The question here is at which thickness of a film with (001) faces the mean nearest-neighbour distance of NiCu2 (I4/mmm) reaches 2.507 Å, within 0.001 Å. We answer it with MEAM calculations in LAMMPS. Runs can be done at 5.3, 10.6, 15.8 and 21.1 Å, but not at any setting in between or beyond.

A first calculation at 5.3 Å yields 2.498 Å. The value from the first run, taken at one end of the settings, is too low. Settings on one side are all that is left to try. Next comes 15.8 Å, giving 2.512 Å. Since the results at 5.3 Å and 15.8 Å bracket the target, we try 10.6 Å, which lies between them, and get 2.507 Å. This result is close enough, so no further runs are needed.